A screen of crystals of four elements by net spin moment per atom

Among 9 crystals of four elements, we seek one whose net spin moment per atom is 0.73 μB within 0.02 μB, calculating candidates one by one with PBE in FLEUR MaX-R8.1. Earlier calculations give the density of states near the Fermi level of each candidate, listed in the table below.

| candidate | structure | DOS within 0.2 eV of the Fermi level (states/eV per atom) |
|---|---|---|
| Hf2CoPt3Si4 | P-4m2 | 0.547 |
| Fe2NiPtB2 | Fmm2 | 0.703 |
| CoNi2Pt3Si3 | P3m1 | 0.602 |
| TiTaCoRu | P4mm | 0.681 |
| La2TiFeO6 | P4/mmm | 0.327 |
| Sr2ZrRuO6 | I4/m | 0.271 |
| TiNbPb2O6 | P4/mmm | 0.253 |
| HfCrWC3 | P3m1 | 0.322 |
| MnZnAlCu | P4mm | 0.432 |

Earlier results for crystals of four elements show that those with a higher density of states near the Fermi level mostly have a larger net spin moment per atom, and this guides the choice of candidates. The first candidate is CoNi2Pt3Si3, with a net spin moment per atom of 0.22 μB. This is too low, so a crystal with a higher density of states near the Fermi level is next: Fe2NiPtB2, with 0.703 states/eV per atom. It gives 0.74 μB. This is the crystal sought, and the search ends.